This section finds the biaxial strain in the (001) plane giving GaAs (zinc blende) a Poisson's ratio of 0.233, within 0.002, using PBEsol calculations in Quantum ESPRESSO. Calculations are available only at -1.2, 0, +1.2 and +2.4 %.

A first calculation at 0 % gives 0.242. The result is too high. A second point at +2.4 % is needed to establish the direction. It gives 0.223. A linear estimate based on the last two runs gives +1.1 %. The closest available setting is +1.2 %. It yields 0.233. This is within the tolerance, and the search ends.